A crystal with a set transverse speed of sound among crystals with the Heusler structure

Search among 9 crystals with the Heusler structure for a transverse speed of sound of 3.7 km/s within 0.1 km/s, calculating one candidate at a time with MACE-MPA-0 in MACE 0.3.16.

From earlier calculations, the candidates have the following volumes per atom.

| candidate | volume per atom (Å³) |
|---|---|
| V2FeMo | 13.248 |
| AlRu2W | 14.238 |
| TiTaMo2 | 16.516 |
| Al2FeCo | 11.606 |
| ZrCdCu2 | 16.580 |
| VMn2Al | 12.167 |
| MnRu2Sn | 15.261 |
| TmInAg2 | 20.969 |
| ZnCo2As | 12.159 |

Earlier results for crystals with the Heusler structure show that those with a larger volume per atom mostly have a lower transverse speed of sound. This guides the choice.

Run 1 is AlRu2W, with transverse speed of sound at 2.6 km/s.

The value lies below the target, and a candidate with a smaller volume per atom is taken: Al2FeCo (11.606 Å³), which gives 4.5 km/s.

By a straight line through the last two points, the target lies near 12.714 Å³ in volume per atom. V2FeMo (13.248 Å³) is nearest and gives 3.4 km/s.

Linear estimate from the last two results: volume per atom about 12.800 Å³. Closest remaining is VMn2Al, at 12.167 Å³, giving 3.7 km/s.

This crystal meets the target of 3.7 km/s within tolerance. Search ends.